Which of 15 films with (110) faces has a minimum direct gap of 2.783 eV, within 0.100 eV? To find out, we calculate the minimum direct gap of one candidate after another with PBE in the unnamed code.

The following table lists the mean nearest-neighbour distance of each candidate, taken from earlier calculations.

| candidate | crystal structure | film | mean nearest-neighbour distance (Å) |
|---|---|---|---|
| CaMgGe(110) | half-Heusler | 19.2 Å | 2.887 |
| AgGaS2(110) | I-42d | 4.1 Å | 2.286 |
| TiO2(110) | C2/m | 10.7 Å | 1.831 |
| Cd2SeS(110) | – | 8 Å, S at the surface | 2.607 |
| MgZnCd2S2O2(110) | Amm2 | 8.7 Å | 2.091 |
| In3As2P(110) | – | 13 Å, P at the surface | 2.622 |
| HfSiO4(110) | I4_1/amd | 4.7 Å | 1.736 |
| LuVO4(110) | I4_1/amd | 10.0 Å | 1.804 |
| TaAgS3(110) | Cmcm | 6.6 Å | 2.427 |
| Sc2AlN3(110) | I4/mmm | 6.6 Å | 2.065 |
| Ga2Ag2TeS3(110) | – | 8 Å, Te at the surface | 2.398 |
| LiZnP(110) | half-Heusler | 10.2 Å | 2.441 |
| Ba2YNbO6(110) | Fm-3m | 9.0 Å | 2.164 |
| BeS(110) | zinc blende | 8.6 Å | 2.062 |
| ZnO(110) | zinc blende | 8.2 Å | 1.941 |

Earlier results for films with (110) faces show that those with a larger mean nearest-neighbour distance mostly have a smaller minimum direct gap. This guides the choice of the next candidate.

For Sc2AlN3(110), the first crystal calculated, the result is 0.871 eV. Since the value is too low, the next candidate is HfSiO4(110), with a smaller mean nearest-neighbour distance of 1.736 Å. Its result is 3.938 eV. A straight line through the last two results places the target at a mean nearest-neighbour distance of about 1.860 Å. The closest remaining candidate is TiO2(110) (1.831 Å), which gives 2.831 eV. This crystal is the one sought, and the search ends with three runs in total.